# Crystals of space group Pm-3m with a target linear thermal expansion coefficient at 300 K: a computational search

Among 15 crystals of space group Pm-3m, we seek one with a linear thermal expansion coefficient at 300 K of 11.2 ×10⁻⁶/K within 2.0 ×10⁻⁶/K. The linear thermal expansion coefficient at 300 K is calculated for one candidate at a time with PBEsol in Quantum ESPRESSO. The following table gives the Debye temperature of the candidates, taken from previous calculations.

| candidate | elastic Debye temperature (K) |
|---|---|
| K4ICl3 | 194 |
| Zr4CN3 | 699 |
| RbK3F4 | 296 |
| Ca4SeS3 | 422 |
| SrPb3S4 | 243 |
| BaSr3O4 | 393 |
| Rb4ICl3 | 150 |
| MgNi3C | 475 |
| Ba3PbO | 210 |
| K4HCl3 | 251 |
| K4H3Cl | 292 |
| Ba4Se3S | 222 |
| Ti3AlN4 | 972 |
| Na4ICl3 | 243 |
| Sr4TeS3 | 291 |

The choice of the next candidate is informed by earlier results for crystals of space group Pm-3m, in which the linear thermal expansion coefficient at 300 K tends to be smaller where the Debye temperature is higher.

1. The initial candidate, Zr4CN3, returns a linear thermal expansion coefficient at 300 K of 6.0 ×10⁻⁶/K.
2. The result being too low, the search proceeds to MgNi3C, whose Debye temperature of 475 K is lower. It returns 8.4 ×10⁻⁶/K.
3. A straight line through the last two results places the target at a Debye temperature of about 214 K. Among the remaining candidates, Ba3PbO (210 K) comes closest and gives 16.9 ×10⁻⁶/K.
4. A linear estimate places the target at a Debye temperature of about 388 K. Among the candidates still available, BaSr3O4 (393 K) lies nearest and returns 14.4 ×10⁻⁶/K.
5. With the result too high, Ca4SeS3 is selected for its higher Debye temperature (422 K). Its calculated value is 14.1 ×10⁻⁶/K.

We report a negative outcome for this search. The available results, together with the rule used to guide it, place the Debye temperature of the wanted crystal between 422 K and 475 K. No candidate that remains untested falls in this window. Among the crystals evaluated, MgNi3C came closest, with 8.4 ×10⁻⁶/K.